Goal: among 10 crystals of two elements, find one whose effective hole mass is 1.015 mₑ, allowing 0.030 mₑ either way. We run AM05 in VASP for one candidate at a time. Earlier calculations give the band gap for each candidate:

| candidate | band gap (eV) |
|---|---|
| BeTe (zinc blende) | 1.9 |
| CdSb2 (Pna2_1) | 0.6 |
| BeSe (zinc blende) | 2.5 |
| NaBr (rock salt) | 4.1 |
| Rb2Se (antifluorite) | 1.9 |
| MgTe (zinc blende) | 2.4 |
| SrS (rock salt) | 2.4 |
| MgS (rock salt) | 2.8 |
| Si5Ge (Pmma) | 0.5 |
| CaS (rock salt) | 2.2 |

For crystals of two elements, earlier results suggest that the band gap and the effective hole mass tend to rise together: a larger band gap mostly means a larger effective hole mass. That guides which candidate to try.

The first candidate is CdSb2, and its effective hole mass comes out as 0.347 mₑ. That is too low. The next candidate, BeTe, has a larger band gap (1.9 eV) and gives 0.278 mₑ. BeTe does not follow the rule of thumb: its result moved away from the target. So the band gap is not everything, and we continue. Since that falls short, we go for a larger band gap. MgTe, with a band gap of 2.4 eV, gives 0.419 mₑ. Too low, so the next candidate should have a larger band gap. We take MgS (2.8 eV) and get 0.489 mₑ. That is too low, so we pick a crystal with a larger band gap next: NaBr, whose band gap is 4.1 eV. It gives 1.035 mₑ. This crystal meets the target of 1.015 mₑ within the tolerance, and the search ends.